The task is set for Ga2In2SeS3 (single layer). At which share of Ga replaced by Al does its mean nearest-neighbour distance come to 2.358 Å, within 0.002 Å? Calculations with r2SCAN in VASP are used to answer this. The runs are limited to 0, 25, 50, 75 and 100 %.

The search is started at 50 %. The result is 2.366 Å. Too high a value is obtained. One run does not show the direction. A second run is therefore made at 25 %, with 2.378 Å. By a linear estimate, about 67 % is needed. This is rounded to 75 %. There, 2.361 Å is obtained. The last change helped, but not enough. So the search goes further, to 100 %. There, 2.357 Å is found. This is within the tolerance, and the search ends. Interpolated between runs, the exact value 2.358 Å would lie at about 93.8 %.